**Reaching a target band gap in ZnSiO3 (R32) by varying the strain along [0001] under uniaxial stress**

At which strain along [0001] under uniaxial stress does the band gap of ZnSiO3 (R32) come to 5.31 eV, within 0.01 eV? This is determined here by calculations with HSE06@PBE, carried out in GPAW. Structural relaxation was carried out in advance with PBEsol, and the values were calculated for those structures. Only the settings -3, -2, -1 and 0 % were available for the runs.

The first run, at 0 %, gives 5.27 eV. The opening run sat at one end of the available settings, and the value it produced was too low. The remaining candidates all lie on one side, so -2 % comes next. Its result is 5.34 eV. A straight line through the last two runs reaches the target at about -1.1 %. The nearest available setting is -1 %, which gives 5.31 eV. This meets the target of 5.31 eV within the tolerance, so the search stops after three runs.